## The volume per atom of CaH2CClO3 (C2/m) as a function of biaxial strain in the (001) plane

Our task is to find the biaxial strain in the (001) plane that brings the volume per atom of CaH2CClO3 (C2/m) to 11.62 Å³, within 0.01 Å³. Each trial is a calculation with PET-OMat-S+D3(BJ), run in UPET. The choice is restricted. Runs are possible at -1.5, -1, -0.5 and 0 %, and not at values in between.

A first calculation at 0 % gives 11.77 Å³. Here the result is too high. Since stretching a crystal usually gives it more volume, we can tell where to look rather than guess. The next run uses −0.5 %, and it yields 11.69 Å³. The last two runs define a straight line. It meets the target at about −0.94 %, so we take the nearest setting, −1 %. The result is 11.62 Å³. We are now within the tolerance, and the search is complete.

The runs described so far are gathered below. Each row is one run, listed in the order in which it was made.

```
strain (%)	volume per atom (Å³)
0	11.77
-0.5	11.69
-1	11.62
```